Which biaxial strain in its plane brings the mean nearest-neighbour distance of Sc2TeSe2 (single layer) to 2.728 Å, within 0.002 Å, was established by successive r2SCAN calculations with the unnamed code. Only the settings 0, +1.2, +2.4 and +3.6 % can be examined, as the runs are restricted to these values.

At 0 %, the initial run yields 2.705 Å.

Because stretching a crystal usually moves its atoms apart, a result that is too low points to the side of the range where +1.2 % lies, and the run at that setting gave 2.716 Å.

Drawing a straight line through the last two points suggests a setting of about +2.5 %. The calculation at +2.4 %, the nearest possible value, gives 2.728 Å.

This is close enough to the target of 2.728 Å, and the search ended after three runs.